## Searching crystals that contain magnesium for a given effective hole mass

Target: an effective hole mass of 0.174 mₑ, within 0.030 mₑ. Candidates: 14 crystals that contain magnesium. Method: LDA in SIESTA, one calculation at a time.

The table lists the band gap of each candidate. The values come from earlier calculations.

| candidate | band gap (eV) |
|---|---|
| Mg3AsH3 (Pm-3m) | 1.80 |
| Mg2CdHg2Te5 (I-4m2) | 0.64 |
| MgScTe2I (I-4m2) | 0.71 |
| MgCd2HgTe4 (I-4) | 0.76 |
| MgSi2O4 (Imma) | 1.24 |
| Mg2Cd2TeSe3 (P3m1) | 0.96 |
| Mg2Zn5CdO8 (Cm) | 0.99 |
| Mg4AsBr3Cl2 (P-62m) | 2.17 |
| Mg5Se4S (Immm) | 1.79 |
| MgCd2Se2S (P2_1) | 1.49 |
| CaMg2BiP (P3m1) | 0.65 |
| MgAgHBr2 (Pmmm) | 2.01 |
| MgCdHgTe3 (P3m1) | 0.51 |
| MgPbSeS (P3m1) | 0.89 |

Earlier results for crystals that contain magnesium show a trend. Those with a larger band gap mostly have a larger effective hole mass. This guides the choice.

Start with Mg3AsH3. Result: 0.629 mₑ. Too high. Next comes a crystal with a smaller band gap, MgCd2Se2S (1.49 eV). Result: 0.349 mₑ. Draw a straight line through the last two results. The target falls at a band gap of roughly 1.30 eV. Next: MgSi2O4, with 1.24 eV. It gives 0.641 mₑ. With MgSi2O4 the result got worse, not better. So the band gap is not the whole story. The search continues. Since the result is too high, the next candidate has a smaller band gap. This is MgPbSeS, with 0.89 eV. Its result: 0.570 mₑ. The result is above the target. So the next pick is MgCdHgTe3, with a smaller band gap of 0.51 eV. It gives 0.121 mₑ. By a linear estimate the target lies at a band gap near 0.55 eV. Among those left, Mg2CdHg2Te5 is closest (0.64 eV). Its result: 0.170 mₑ. This crystal matches the target 0.174 mₑ. The search stops after six runs.